### Adjustment of share of Ta replaced by Nb to reach a set band gap for TaNO (C2/m)

Calculations with PBEsol in SIESTA 5.4.2 were used to find at which share of Ta replaced by Nb the band gap of TaNO (C2/m) came to 2.204 eV, within 0.030 eV. Only the settings 0, 25, 75 and 100 % were open to calculation.

Starting at 25 %, the calculation returned 1.935 eV.

Because the value was too low and the direction of change was not yet known, 0 % was tried next, with a result of 2.186 eV.

This met the tolerance, and the search stopped after two runs.